# ZrHf4W3C8 (Cm): the biaxial strain in the (001) plane required for a given in-plane stress

It was to be found at which biaxial strain in the (001) plane the in-plane stress of ZrHf4W3C8 (Cm) comes to -15.61 GPa, within 1.00 GPa. For this, calculations were run with PBEsol in VASP 6.6.1. Runs can only be carried out at the following settings: -2.4, -1.2, +1.2 and +2.4 %.

At -1.2 %, the first run gave -7.62 GPa. The run so far gave a value that is too high, and more stretching needs more tensile stress. This points towards -2.4 %, which was run next and gave -15.77 GPa.

This lies within the tolerance, and the search was stopped after two runs. By interpolation between the runs, exactly -15.61 GPa would be reached at about -2.38 %.